# Which of the crystals that contain sulfur has the minimum direct gap we need

Among 12 crystals that contain sulfur, the aim was to find one whose minimum direct gap is 4.2 eV, give or take 0.2 eV. Each candidate was calculated in turn with r2SCAN+rVV10, using VASP 6.6.1. The structures had already been relaxed with PBEsol before any of these calculations. For guidance, the table below gives the known mean atomic mass of each candidate.

<table>
<tr><th>candidate</th><th>mean atomic mass (u)</th></tr>
<tr><td>In2S3 (Cc)</td><td>65</td></tr>
<tr><td>Mg4TeSe2S (Pm)</td><td>52</td></tr>
<tr><td>InS (Pnnm)</td><td>73</td></tr>
<tr><td>KCSN (Pbcm)</td><td>24</td></tr>
<tr><td>Cd4TeSeS2 (P3m1)</td><td>90</td></tr>
<tr><td>ZrSO (I-4m2)</td><td>46</td></tr>
<tr><td>ZnS (P6_3mc)</td><td>49</td></tr>
<tr><td>Mg2Sn3SeS4 (Imm2)</td><td>61</td></tr>
<tr><td>Cd2PbS3 (I-4m2)</td><td>88</td></tr>
<tr><td>ScInSeS2 (P2/m)</td><td>61</td></tr>
<tr><td>Zr3HfS8 (P-43m)</td><td>59</td></tr>
<tr><td>CdSO4 (Cmcm)</td><td>35</td></tr>
</table>

I chose candidates with one trend in mind: in earlier results for crystals that contain sulfur, those with a higher mean atomic mass tend to have a smaller minimum direct gap. The first candidate was ZnS, with a minimum direct gap of 2.8 eV. Too low, so I moved to a crystal with a lower mean atomic mass, namely KCSN (24 u), which gave 4.4 eV. This crystal fits the target, so no further candidates needed checking.